We search 10 crystals of three elements for a shear modulus of 44 GPa, allowing 4 GPa. One candidate at a time is calculated with SevenNet-l3i5 in SevenNet.

Previous calculations supply the volume per atom for all candidates. They are collected in the following table.

```
candidate,structure,volume per atom (Å³)
ZrVC,R3m,13.96
CuAg2Sb,Pmm2,18.47
Cu6AuSn,P4/mmm,13.90
Zn3AsP,P-6m2,20.61
TiVC2,Fd-3m,9.56
In3AsP2,P3m1,27.45
LaAl2Ni,Cmmm,20.33
Y2Sc3N5,R-3m,12.85
Ru2SiAs,Heusler,13.50
SrScIr4,F-43m,18.16
```

Guide for the search: in earlier results for crystals of three elements, a larger volume per atom mostly came with a lower shear modulus.

First comes CuAg2Sb, whose shear modulus is 7 GPa. This is too low, so the next candidate has a smaller volume per atom: ZrVC, at 13.96 Å³. It gives 47 GPa. That meets the tolerance. The search ends here after two runs.